Search for the share of Cl replaced by Br that gives LiCl (rock salt) a target band gap

The question is at which share of Cl replaced by Br the band gap of LiCl (rock salt) reaches 6.18 eV, within 0.08 eV. Calculations with PBEsol in SIESTA 5.4.2 answer it. Only the settings 0, 25, 50, 75 and 100 % are available for runs.

The first setting is 0 %. It yields 6.37 eV. Step one took the extreme setting. The value came out too high. This leaves settings on a single side. 25 % is chosen next. The result is 5.95 eV. The search ends without a match. The target, 6.18 eV, falls between the results for 0 % and 25 %. These two settings are adjacent. Neither lies within the tolerance. The best result is 6.37 eV, obtained with 0 %. Interpolating linearly gives about 11 %.